Using r2SCAN in the unnamed plane-wave code, we calculate the work function of 10 films that contain mercury in sequence until one reaches 3.68 eV within 0.06 eV. Previous calculations provide the following values of mean nearest-neighbour distance for the candidates:

```json
[
  {"candidate": "Cd5HgO6(010)", "crystal structure": "C2/m", "film": "10.0 Å", "mean nearest-neighbour distance (Å)": 2.28},
  {"candidate": "Th4AgHg(101)", "crystal structure": "–", "film": "9 Å, Hg at the surface", "mean nearest-neighbour distance (Å)": 3.10},
  {"candidate": "KHg2(100)", "crystal structure": "Imma", "film": "7.6 Å", "mean nearest-neighbour distance (Å)": 3.25},
  {"candidate": "Y4InAgHg2(11-20)", "crystal structure": "R-3m", "film": "12.9 Å", "mean nearest-neighbour distance (Å)": 3.12},
  {"candidate": "ThHg2(11-20)", "crystal structure": "P6_3/mmc", "film": "7.2 Å", "mean nearest-neighbour distance (Å)": 3.06},
  {"candidate": "TiCo2Hg(110)", "crystal structure": "Heusler", "film": "6.4 Å", "mean nearest-neighbour distance (Å)": 2.45},
  {"candidate": "MgHgS2(110)", "crystal structure": "P4/mmm", "film": "10.9 Å", "mean nearest-neighbour distance (Å)": 2.62},
  {"candidate": "Au9HgSn2(100)", "crystal structure": "C2", "film": "8.7 Å", "mean nearest-neighbour distance (Å)": 2.72},
  {"candidate": "Al21Ag5Hg2(11-20)", "crystal structure": "–", "film": "10 Å, Hg at the surface", "mean nearest-neighbour distance (Å)": 2.74},
  {"candidate": "ZnHgPd2(101)", "crystal structure": "–", "film": "9 Å, Hg at the surface", "mean nearest-neighbour distance (Å)": 2.61}
]
```

Prior data on films that contain mercury link a larger mean nearest-neighbour distance with a smaller work function in most cases. This relation directs the search. The first candidate is Cd5HgO6(010), with a work function of 4.87 eV. To lower the result, the search moves to a larger mean nearest-neighbour distance with Al21Ag5Hg2(11-20) (2.74 Å), which gives 4.27 eV. Drawing a straight line through the last two results suggests a mean nearest-neighbour distance near 3.19 Å. The nearest remaining candidate is KHg2(100) (3.25 Å), giving 2.92 eV. From a straight line through the latest two points, the target corresponds to a mean nearest-neighbour distance of about 2.96 Å. We calculate ThHg2(11-20) (3.06 Å), the closest match, and obtain 4.08 eV. A linear estimate from the last two results places the target near a mean nearest-neighbour distance of 3.13 Å. The closest remaining candidate, Y4InAgHg2(11-20) at 3.12 Å, yields 3.66 eV. The search concludes with this crystal, which matches the target.